### Search over pressure for a prescribed band gap in ZrHfS4 (P-3m1)

The aim is to find the pressure at which the band gap of ZrHfS4 (P-3m1) equals 0.817 eV to within 0.020 eV. Calculations were performed with r2SCAN in Quantum ESPRESSO 7.5. The calculations used crystal structures that had been relaxed with PBE+D3(BJ). Within this data set, the setting takes the values 0, 1, 2 and 4 GPa only.

The search starts at 4 GPa, with a result of 0.511 eV.
An end setting was used first and its value is too low. Only one side is left to search, and 1 GPa comes next, with 0.820 eV.
The result agrees with the target of 0.817 eV within the tolerance, so no further runs were made.